### Finding the pressure that gives Ni8Si3Ge (Imm2) a chosen mean nearest-neighbour distance

The pressure is adjusted until the mean nearest-neighbour distance of Ni8Si3Ge (Imm2) lies within 0.0010 Å of 2.2922 Å. Each run uses PBEsol as implemented in VASP. The available runs cover the settings 0, 2, 4, 6 and 8 GPa. No other setting can be run.

Starting at 4 GPa, the calculation returns 2.2986 Å. The last result was too high. The correction follows from the fact that pressure usually brings the atoms closer together. The next run was made at 8 GPa. This gave 2.2862 Å. Following a straight line through the two latest results, the target should lie near 6.1 GPa. The run is made at 6 GPa and yields 2.2923 Å. The target was 2.2922 Å, and this result lies within the tolerance. The search therefore ends.